Using SevenNet-l3i5 in SevenNet, we calculate the bulk modulus of 14 crystals that contain magnesium one at a time until one comes to 95 GPa, within 4 GPa. The table below gives the formation energy for each candidate, as obtained in earlier calculations.

```
candidate      structure  formation energy (eV/atom)
Mg2Sc2AlGaO8          Pm                      −2.888
Mg2Cu3Au            R-3m                      −0.230
MgHfZn3O6            R3m                      −2.157
MgZn4Te2Se3          R3m                      −0.663
Mg2ZnCd3Te6         P31m                      −0.600
Mg3Si2GeP6            C2                      −0.343
Mg2SnPI3          P4/mmm                      −0.595
Mg2Ge3O8          P6_3mc                      −1.983
Sr4MgCdSi4O14        P-4                      −2.838
MgCd2Se2S          I-4m2                      −0.833
MgHgO2              P3m1                      −1.330
Mg3ZnSe4          P4/mmm                      −1.010
MgZn2SiO5         P4/nmm                      −2.102
MgAg           CsCl type                      −0.238
```

Earlier results for crystals that contain magnesium show that those with a higher formation energy mostly have a lower bulk modulus, and we use this to guide the choice.

For the first candidate, Mg2ZnCd3Te6, the calculation gives 36 GPa. Since this falls short, the next candidate should have a lower formation energy. We take Mg2Ge3O8, with −1.983 eV/atom, and get 146 GPa. Drawing a straight line through the last two points, we expect the target at a formation energy of roughly −1.342 eV/atom. MgHgO2, with −1.330 eV/atom, is nearest among those left. Its result is 94 GPa. Its value matches the target of 95 GPa within the tolerance, so this is the crystal the search was meant to find.